The question here is at which pressure the band gap of ZnH6C2 (P2_1/c) reaches 5.944 eV, within 0.003 eV. Calculations with B3LYP in the unnamed code answer it. The crystal structures themselves had been relaxed beforehand with a different method, HSE06+D3. Since the calculations can only be done at 0, 1, 2 and 3 GPa, the question really comes down to which of these settings gets closest.

The first run, at 0 GPa, gives 5.796 eV. Starting at an extreme setting has a useful consequence here: the value was too low, so every remaining candidate lies on the same side. The next run used 1 GPa and returned 5.931 eV. The direction was right and the step too small, so the next run goes further, to 3 GPa, with the result 5.944 eV. This is close enough to the target of 5.944 eV, and the search ends after three runs.